# The mean nearest-neighbour distance of GaP (zinc blende) as a function of share of Ga replaced by Al: locating a target value

Our question concerns GaP (zinc blende): which share of Ga replaced by Al yields a mean nearest-neighbour distance of 2.3462 Å within 0.0006 Å? We proceed by running LDA calculations in CP2K. Since calculations could be done at 0, 25, 50, 75 and 100 % only, the question must be answered among these values.

The first run, at 100 %, gives 2.3508 Å. The first run used a setting at the end of the available range, and its result was too high. Only settings on one side therefore remain, and the next to try is 50 %, which gives 2.3451 Å.

Between 50 % and 100 % the result must cross the target. At 75 %, within that interval, we obtain 2.3479 Å. Neither 50 % nor 75 % gives a result within the tolerance, although 2.3462 Å lies between their results and the two are adjacent settings. The best we can report is 50 %, with 2.3451 Å. A linear estimate places the target near 60 %.